The strain along [111] under uniaxial stress at which the volume per atom of Sn (diamond) equals 35.386 Å³ within 0.060 Å³ is sought. Calculations are carried out with PBEsol in VASP. Runs are possible at the following settings only: -1.5, 0, +1.5 and +3 %.

The search is started at 0 %, where 34.960 Å³ is found. So far the result is too low. It is known that stretching a crystal usually gives it more volume. The search is therefore moved to +3 %, and 35.508 Å³ is obtained. With the target between the values found at 0 % and +3 %, the search continues at +1.5 %, where the result is 35.211 Å³. A setting within the tolerance is not found. The results for the adjacent settings +1.5 % and +3 % lie on either side of the target of 35.386 Å³, each outside the tolerance. Of the two, +3 % is closer, at 35.508 Å³. The target is estimated to be reached at about +2.4 % by a straight line between them.